This example asks at which pressure the Debye temperature of CaO (rock salt) equals 725.8 K, to within 3.0 K. We answer it by calculations in Quantum ESPRESSO with PBEsol. Calculations are available only at the following settings: 0, 4, 8, 12 and 16 GPa.

A first run at 0 GPa yields 667.4 K. Since the first run already sat at one end of the range of settings and its value was too low, the remaining candidates all lie on one side of it. Of these, 8 GPa comes next, and it gives 708.2 K. A linear estimate from the last two runs puts the target at about 11.5 GPa. The nearest setting we can use is 12 GPa, and it gives 723.8 K. This is within the tolerance of the target, so the search ends here.